The question is which of 12 films that contain magnesium has a surface energy of 0.880 J/m², within 0.070 J/m². We calculate the surface energy one candidate at a time, with r2SCAN in the unnamed code.

The table below gives the mean nearest-neighbour distance of the candidates, as found in earlier calculations.

```json
[
  {"candidate": "MgZn4O5(100)", "crystal structure": "C2/m", "film": "13.0 Å", "mean nearest-neighbour distance (Å)": 2.00},
  {"candidate": "Mg2C(111)", "crystal structure": "antifluorite", "film": "18.8 Å", "mean nearest-neighbour distance (Å)": 2.35},
  {"candidate": "Sr2MgSb2(100)", "crystal structure": "Cmc2_1", "film": "7.1 Å", "mean nearest-neighbour distance (Å)": 2.99},
  {"candidate": "CaMg2(10-10)", "crystal structure": "P6_3/mmc", "film": "10.8 Å", "mean nearest-neighbour distance (Å)": 3.23},
  {"candidate": "MgZnO2(010)", "crystal structure": "Pmc2_1", "film": "11.2 Å", "mean nearest-neighbour distance (Å)": 1.93},
  {"candidate": "Mg2CdO3(10-10)", "crystal structure": "P-3m1", "film": "5.4 Å", "mean nearest-neighbour distance (Å)": 1.95},
  {"candidate": "Mg2CdSeS2(100)", "crystal structure": "Cmc2_1", "film": "18.5 Å", "mean nearest-neighbour distance (Å)": 2.46},
  {"candidate": "MgCdS2(11-20)", "crystal structure": "P3m1", "film": "10.2 Å", "mean nearest-neighbour distance (Å)": 2.43},
  {"candidate": "MgZnSe2(11-20)", "crystal structure": "P3m1", "film": "8.3 Å", "mean nearest-neighbour distance (Å)": 2.44},
  {"candidate": "MgSiN2(11-20)", "crystal structure": "P3m1", "film": "7.7 Å", "mean nearest-neighbour distance (Å)": 1.76},
  {"candidate": "Mg2Hg2SeS3(11-20)", "crystal structure": "R3m", "film": "4.2 Å", "mean nearest-neighbour distance (Å)": 2.39},
  {"candidate": "MgSi(010)", "crystal structure": "P-1", "film": "17.3 Å", "mean nearest-neighbour distance (Å)": 2.56}
]
```

We are guided by earlier results for films that contain magnesium, in which those with a larger mean nearest-neighbour distance mostly show a lower surface energy. We start with Mg2CdO3(10-10), which gives 2.461 J/m². Since the value is too high, we pick a candidate with a larger mean nearest-neighbour distance. That is Sr2MgSb2(100), at 2.99 Å, which yields 0.833 J/m². This is the crystal we were looking for, and the search ends here.